Among 16 crystals of space group Pmm2, one is sought whose minimum optical phonon frequency equals 47.2 cm⁻¹ within 3.0 cm⁻¹. Each candidate is calculated in turn with PET-OMat-S in UPET.

Earlier calculations give the bulk modulus of each candidate, as listed in the following table.

```
candidate,bulk modulus (GPa)
Al2CoNi,143
FeCo6Pd,157
CaTi2PbO6,68
Ti2Ni3PdSi2,166
Nb2V3Mo3,200
TaNiSi2,164
Hf3W5N8,335
AlGaBiP,53
BaTiTe2H2,54
HfSi5Ge2C4,131
In4SbAsP2,48
NiPdSiGe,138
NiPdS2,97
AlNi2Cu,161
Cr2TlBiO6,64
Cr3Ga2W3,203
```

In earlier results for crystals of space group Pmm2, those with a higher bulk modulus mostly had a higher minimum optical phonon frequency. The search relies on this trend when choosing candidates.

1. The first calculation is made for NiPdS2 and yields 51.7 cm⁻¹.
2. The value exceeds the target. The next choice is Cr2TlBiO6, which has a lower bulk modulus of 64 GPa, and the calculation gives 53.8 cm⁻¹.
3. Contrary to the rule of thumb, Cr2TlBiO6 gives a value further from the target. This shows that the bulk modulus does not decide the outcome alone, and the search goes on. Since the result is above the target, a crystal with a lower bulk modulus is chosen next. This is In4SbAsP2, whose bulk modulus is 48 GPa, and its result is 44.5 cm⁻¹.

This is close enough to the target of 47.2 cm⁻¹, and the search among the crystals ends here.